This memo tracks a search: for SnSiO4 (Cmmm), what biaxial strain in the (001) plane brings the density to 5.830 g/cm³ within 0.010 g/cm³? Each run uses rigid-ion Morse in LAMMPS. Keep in mind that the calculations can only be done at -3, -2, -1 and 0 %.

The first run, at −1 %, gives 5.860 g/cm³.

So far the result is too high. We know that stretching a crystal usually lowers its density, so that points to 0 % as the next setting. It gives 5.787 g/cm³.

The search ends without a match. −1 % and 0 % are neighbouring settings whose results bracket 5.830 g/cm³, yet both miss the tolerance. Best available: −1 %, with 5.860 g/cm³. Interpolating linearly between them gives about −0.6 %.